## Target uniaxial stress of Co2NiCu2 (P3m1): scan over strain along [0001] under uniaxial stress

The aim was to find the strain along [0001] under uniaxial stress at which the uniaxial stress of Co2NiCu2 (P3m1) reached −1.837 GPa, within 0.400 GPa. This was answered with EAM calculations in LAMMPS. Runs were possible only at the following settings: -1.5, -0.75, +0.75 and +1.5 %.

The run at +1.5 % came first and gave 3.558 GPa. The value so far was too high. Since more stretching needs more tensile stress, the next run used +0.75 %, which gave 1.804 GPa. From the last two runs, a linear estimate pointed to about −0.81 %. At −0.75 %, the nearest setting available, the result was −1.829 GPa. This was close enough to −1.837 GPa, and the search was closed after three runs.